Which of 13 films that contain nitrogen has a minimum direct gap of 2.8 eV within 0.1 eV? Candidates are calculated one after the other with HSE06 in the unnamed plane-wave code. Values of mean nearest-neighbour distance for each candidate, from earlier calculations, are listed below.

```
candidate       crystal structure    film  mean nearest-neighbour distance (Å)
Zn2GaNO2(100)              Cmc2_1  14.4 Å                               1.9145
CdSiN2(010)                Pna2_1   6.7 Å                               1.8092
Mg3N2(10-10)             P6_3/mmc  12.0 Å                               2.0443
ZnCN2(110)                  I-42d  12.4 Å                               1.3986
TaZn2N3(100)               Cmc2_1   4.9 Å                               1.9167
Hf2CN4(10-11)               P-3m1   5.7 Å                               1.7011
CdGeN2(010)                Pna2_1   6.9 Å                               1.8953
CdCN2(11-20)                 R-3m   5.3 Å                               1.4672
MgZn2N2(10-11)              P-3m1   5.1 Å                               2.0735
Mg2SbN3(100)               Cmc2_1   5.1 Å                               1.9803
La2SeNF(110)                 C2/m  15.1 Å                               2.4521
GeN2(001)                    Pa-3   7.0 Å                               1.6094
Ba3ZnN2O(110)              P4/mmm  11.5 Å                               2.2555
```

Earlier results show that minimum direct gaps of films that contain nitrogen mostly fall as their mean nearest-neighbour distances rise. The choice of candidates follows this.

The first candidate is CdCN2(11-20). Its minimum direct gap comes out as 3.3 eV. Too high. Moving to a larger mean nearest-neighbour distance, the next run is GeN2(001) (mean nearest-neighbour distance 1.6094 Å), with a result of 2.8 eV. The crystal therefore matches the target, and no further candidates are needed.